### Finding the right biaxial strain in the (001) plane for a chosen density in Hf3Co2Si3 (Cmcm)

The question here is which biaxial strain in the (001) plane brings the density of Hf3Co2Si3 (Cmcm) to 9.93 g/cm³, within 0.03 g/cm³. We answer it with PBE calculations in GPAW 26.7.0. Runs are possible at -1, 0, +1 and +2 %, and at no other settings.

We start at +2 % and get 9.74 g/cm³. Physics gives a clear hint here, since stretching a crystal usually lowers its density. As the value so far is too low, the next step is 0 %, which yields 10.02 g/cm³. The linear estimate from the last two runs is about +0.6 %. The nearest setting to that is +1 %, and the run there gives 9.88 g/cm³. The target of 9.93 g/cm³ turns out to lie in a gap between two neighbouring settings, 0 % and +1 %. Neither result is within the tolerance, so no setting qualifies. The closer one is +1 %, with 9.88 g/cm³, and a straight-line estimate between them places the target at about +0.6 %.